Question: at which share of As replaced by P does the density of AlInAs2 (P-4m2) reach 4.6 g/cm³, within 0.1 g/cm³? Calculations with PBEsol in GPAW 26.7.0 are used to find out. The available settings are 0, 25, 50, 75 and 100 %, and no others can be run.

The first setting tried is 100 %, which gives 3.7 g/cm³. First run used the outermost setting, and the value was too low. That leaves settings on one side only. Next: 75 %, which gives 4.0 g/cm³.

A straight line through the last two runs reaches the target at about 25 %. The nearest available setting is 25 %, which gives 4.5 g/cm³. This meets the target of 4.6 g/cm³. Search ends.